Finding the strain along [0001] under uniaxial stress that gives AlN (wurtzite) a chosen volume per atom

Runs with SevenNet-0 in SevenNet are used to find the strain along [0001] under uniaxial stress that brings the volume per atom of AlN (wurtzite) to 10.767 Å³, within 0.010 Å³. Calculations are available only at -1.2, 0, +1.2 and +2.4 %.

At 0 %, the first run gives 10.620 Å³. +1.2 % comes next and gives 10.692 Å³. It was chosen because the value so far is too low and stretching a crystal usually gives it more volume.

By a straight line through the last two points the target lies at about +2.4 %. The run at +2.4 %, nearest to it, gives 10.766 Å³. That is close enough to 10.767 Å³. The search needed three runs in all.